Finding a crystal with a given volume per atom among crystals that contain antimony

Goal: a volume per atom of 13.4 Å³, within 0.3 Å³. Candidates: 10 crystals that contain antimony. Method: PBE+U in VASP, one candidate per run. The candidates and their known mean atomic mass are listed here.

```
candidate	mean atomic mass (u)
Eu6Zn23Sb (Fm-3m)	84.6
GdGaSb2 (P6/mmm)	117.6
Cr2BiSbO6 (R3)	53.1
Sr2FeSb2O6 (I4/mmm)	51.9
Al2Fe2Sb2O9 (Pbam)	36.9
RbMnSbO4 (Pnma)	46.6
GaCo2SbO6 (R3)	40.5
Sr3Mn2SbO8 (Pmm2)	44.5
Na3Mn2SbO6 (C2/m)	33.1
Gd4Rh7Sb6 (Im-3m)	122.3
```

For crystals that contain antimony, those with a higher mean atomic mass mostly have a larger volume per atom. This guides the choice.

1. We begin with Sr2FeSb2O6 and get 15.1 Å³.
2. The value is too high. A lower mean atomic mass should help, so we try GaCo2SbO6 (40.5 u). It gives 10.9 Å³.
3. A straight line through the last two results puts the target at a mean atomic mass of about 47.3 u. Of those left, RbMnSbO4 comes nearest, with 46.6 u. It gives 20.7 Å³.
4. Draw a straight line through the last two results. It meets the target at a mean atomic mass of about 42.1 u. So we try Sr3Mn2SbO8, whose mean atomic mass is 44.5 u. It gives 13.6 Å³.

This is the crystal we were looking for.